We want the biaxial strain in the (001) plane at which TiV2WN4 (Pmm2) has an in-plane stress of 5.965 GPa. A deviation of up to 1.000 GPa is acceptable. The calculations use PBE in VASP. Runs are available only at -1.6, -0.8, +0.8 and +1.6 %.

The starting point is −1.6 %. There the value is −13.219 GPa. So far the value is too low. We know that more stretching needs more tensile stress. The search therefore moves to −0.8 %. The result is −6.407 GPa.

A linear estimate from the last two runs points to about +0.65 %. The closest setting we can use is +0.8 %. The result there is 5.980 GPa. So +0.8 % is the answer: it gives 5.980 GPa. The search used three runs.